The question for Nb2WMo2 (Fmm2) is this: at which share of Mo replaced by Ta does its lattice parameter b come to 4.5605 Å, within 0.0010 Å? Calculations with PET-OMat-S in UPET will tell us. We should keep in mind that runs are possible only at 0, 25, 50, 75 and 100 %.

The search opens with a run at 75 %, which gives 4.6052 Å. We are above the target and need a second point to see which way to go. At 50 % the calculation gives 4.5648 Å. We are moving in the right direction but have not gone far enough. Continuing to 0 %, we obtain 4.5610 Å. This meets the target of 4.5605 Å within the tolerance, which brings the search to an end.